The task is to find the pressure at which ZrHf2Se4S2 (Cm) has a volume per atom of 22.2 Å³, within 0.2 Å³. I use PET-MAD-S 1.6+D3(BJ) calculations in UPET for it. I can run the calculations at 0, 2, 4 and 8 GPa and at no other settings.

The first run, at 0 GPa, gives 24.4 Å³.
So far the value comes out too high. I choose 4 GPa next because pressure lowers the volume per atom, and it gives 22.1 Å³.
That is within the tolerance, and the search stops here.